# Selecting from crystals that contain gallium by lattice thermal conductivity at 300 K

Which of 10 crystals that contain gallium has a lattice thermal conductivity at 300 K of 24.15 W/(m K), within 1.00 W/(m K)? We calculate the lattice thermal conductivity at 300 K for one candidate at a time, with PET-OMat-S+D3(BJ) in UPET 0.3.1.

Earlier work gives us the Debye temperature for all candidates. The table collects them.

| candidate | elastic Debye temperature (K) |
|---|---|
| GaInBP3 (P3m1) | 328.98 |
| AlGaIn2P4 (P-4m2) | 350.58 |
| YGaN2 (P-4m2) | 345.58 |
| AlGaIn2Sb4 (P-4m2) | 210.00 |
| AlGaIn2As4 (P-4m2) | 273.02 |
| AlGa2P2N (Cm) | 499.80 |
| GaAs (zinc blende) | 318.20 |
| Ga7Sb3As4 (R3m) | 276.18 |
| Al2Ga4Sb3As3 (P3m1) | 286.24 |
| Ga4In3P7 (R3m) | 342.77 |

Among crystals that contain gallium, a higher Debye temperature mostly goes with a higher lattice thermal conductivity at 300 K, as earlier results show. This guides our next pick.

1. Al2Ga4Sb3As3 goes first. It gives 16.44 W/(m K).
2. The value falls short. We choose YGaN2, whose Debye temperature of 345.58 K is higher. The calculation yields 23.76 W/(m K).

So this crystal is the one we want. The search ends.